# Setting pressure for a target mean nearest-neighbour distance in Si3Ge4Sn2C (P3m1)

Which pressure gives Si3Ge4Sn2C (P3m1) a mean nearest-neighbour distance of 2.335 Å? The tolerance is 0.003 Å. Runs with GFN1-xTB in tblite settle this. Runs are available only at the following settings: 0, 2, 4 and 8 GPa.

The first run, at 0 GPa, gives 2.349 Å. It is known that pressure usually brings the atoms closer together. The value reached so far is too high. The next run therefore uses 4 GPa. Its result is 2.321 Å. The last two runs define a straight line. It meets the target at about 2.0 GPa. At 2 GPa, the nearest setting, the value is 2.336 Å. This is close enough to the target. No further runs are needed.